A target density among crystals that contain nickel

Which of 10 crystals that contain nickel reaches a density of 4.1 g/cm³, within 0.2 g/cm³? We answer this with PBEsol in GPAW, calculating one candidate at a time.

The following table gives the known mean atomic mass for all candidates.

```
candidate,mean atomic mass (u)
MgNi2Sn (Heusler),65.10
Al3NiCu2 (Fmm2),44.46
Co2NiIr (P-6m2),92.19
Mg4Zn2CoNiF16 (P-1),27.07
Al5CoNi (Cm),36.08
In3Ni2Au (Cccm),109.80
TiCo2Ni (P4/mmm),56.11
Ni3PtSiGe3 (Pm),77.14
SrTiNiAs2 (I-4m2),68.80
CoNi2Si6 (I4/mmm),38.31
```

Among crystals that contain nickel, a higher mean atomic mass mostly goes with a higher density, according to earlier results. The search uses this to pick candidates.

1. The first candidate is MgNi2Sn, with a density of 7.7 g/cm³.
2. To bring the value down, the next candidate is Mg4Zn2CoNiF16, with a lower mean atomic mass of 27.07 u. It gives 4.0 g/cm³.

This is the crystal the search looks for, so the search stops.